## Screening of crystals that contain tellurium for a target value of shear modulus

For 12 crystals that contain tellurium, the task is to find one whose shear modulus equals 21.11 GPa within 1.00 GPa, by calculating the shear modulus of single candidates in SevenNet with SevenNet-l3i5. Values of mean nearest-neighbour distance from earlier calculations are given for all candidates in the following table.

```
candidate	mean nearest-neighbour distance (Å)
Cd4Te3S (Pmm2)	2.729
FeTeS (Pmn2_1)	2.351
MnCdTe2 (I-42d)	2.784
PbTe (rock salt)	3.284
Zn4Te2SeS (Cm)	2.483
ZrAg2PbTe4 (Cmm2)	2.859
Mg2TeSe (P4/nmm)	2.717
Te3Se5 (Pm-3m)	2.970
Mg3CdHg2Te6 (Pm)	2.836
MgZn7Te8 (Pm)	2.689
NaLiY2Te4 (Cm)	3.011
Al3GaTe3Se (Immm)	2.779
```

Earlier results for crystals that contain tellurium show that those with a larger mean nearest-neighbour distance mostly have a lower shear modulus. This is used to guide the choice of candidates.

NaLiY2Te4 was calculated first and yielded 13.94 GPa. To bring the value up, the next pick had a smaller mean nearest-neighbour distance. It was ZrAg2PbTe4, whose mean nearest-neighbour distance was 2.859 Å, and the result was 3.45 GPa. This step, with ZrAg2PbTe4, went the wrong way despite the rule of thumb, and the mean nearest-neighbour distance alone clearly does not settle the matter. The search is continued. As the last result is too low, Zn4Te2SeS, with a smaller mean nearest-neighbour distance (2.483 Å), was calculated next and gave 20.24 GPa. The result lies within the tolerance, and the crystal is taken as the one that was looked for.